Biaxial strain in the (001) plane and the strain normal to the plane of NbCu3Se2S2 (Cmm2)

We seek the biaxial strain in the (001) plane at which NbCu3Se2S2 (Cmm2) has a strain normal to the plane of 0.366 %, within 0.030 %. The answer comes from r2SCAN calculations in VASP. Only the settings -1, -0.5, +0.5 and +1 % are available for runs.

A first run at −0.5 % gives 0.168 %. A value that is too low calls for a change of setting. Since a crystal that is stretched in a plane usually gets thinner across it, the change went toward −1 %. This gave 0.346 %. This matches the target within the tolerance, so the search ends after two runs.